### Searching crystals with the antifluorite structure for a target density

The question is which of 13 crystals with the antifluorite structure has a density of 2.42 g/cm³ within 0.20 g/cm³. To answer it, we calculate the density with r2SCAN in VASP, taking the candidates one by one. We already know the mean atomic mass of all the candidates, and it is given in the following table.

```
candidate	mean atomic mass (u)
Si2Ge	42.93
Be2Ge	30.22
K2Br	52.70
K2S	36.75
Ca2Si	36.08
Ca2P	37.04
Mg2Si	25.56
In2Au	142.20
O2F	17.00
Te2Br	111.70
In2Sb	117.13
Al2O	23.32
Al2Cu	39.17
```

Our choice is guided by earlier results for crystals with the antifluorite structure, in which a higher mean atomic mass mostly went along with a higher density. The first candidate is Ca2Si, and the calculation gives a density of 1.96 g/cm³. Since the value is too low, the search turns to a higher mean atomic mass, choosing Si2Ge (42.93 u). It gives 3.77 g/cm³. Since the result is too high, K2S comes next. Its mean atomic mass of 36.75 u is lower. The calculation gives 1.80 g/cm³. To raise the result, a candidate with a higher mean atomic mass is selected: Al2Cu (39.17 u), giving 4.14 g/cm³. This is too high, so a crystal with a lower mean atomic mass is chosen next: Ca2P, with a mean atomic mass of 37.04 u. It gives 2.32 g/cm³. That falls within the tolerance, so the search ends here with this crystal after five runs.